This section searches 11 crystals of four elements for one with a band gap of 7.00 eV, within 0.10 eV, calculating one candidate at a time with HSE06 in VASP. From earlier calculations, the mean nearest-neighbour distance of every candidate is already known, as listed below.

```
candidate           mean nearest-neighbour distance (Å)
Hf2SiGeO8 (I-4m2)                                  1.75
Sc2AlInN4 (P2/m)                                   2.18
LaLuAl2O6 (P4/mmm)                                 2.00
Al3Ga2InSb6 (P3m1)                                 2.68
LiMg2AlSe4 (I-42m)                                 2.46
Mg2AlAgS4 (I-42m)                                  2.35
SrGe2PbO6 (Fm-3m)                                  2.07
KLiZnTe2 (I-4m2)                                   2.93
In6Te2SeS12 (I4/m)                                 2.51
MgBe3Ge4P8 (C2)                                    2.23
NaInCd2Se4 (I-42m)                                 2.64
```

Guiding the choice is a trend seen in earlier results for crystals of four elements: a larger mean nearest-neighbour distance mostly goes with a smaller band gap. Starting with LaLuAl2O6, the calculation gives 4.74 eV. This is too low, so a crystal with a smaller mean nearest-neighbour distance comes next: Hf2SiGeO8, whose mean nearest-neighbour distance is 1.75 Å. It gives 6.97 eV. The target of 7.00 eV is met within the tolerance by this crystal, and no further candidates are needed.